# Strain along [11-20] under uniaxial stress required for a target density in HfWTe2Se2 (P-6m2)

Calculations with r2SCAN+D3(BJ), carried out in VASP, were used to determine the strain along [11-20] under uniaxial stress at which the density of HfWTe2Se2 (P-6m2) equals 8.613 g/cm³ within 0.004 g/cm³. Results exist for the settings -2, -1, 0, +1 and +2 % only. Intermediate settings were not computed.

A first calculation at 0 % gives 8.651 g/cm³.

As stretching a crystal usually lowers its density, and the value obtained so far was too high, the search continued with +1 %. The result was 8.614 g/cm³.

This is within the tolerance, and the search ends here.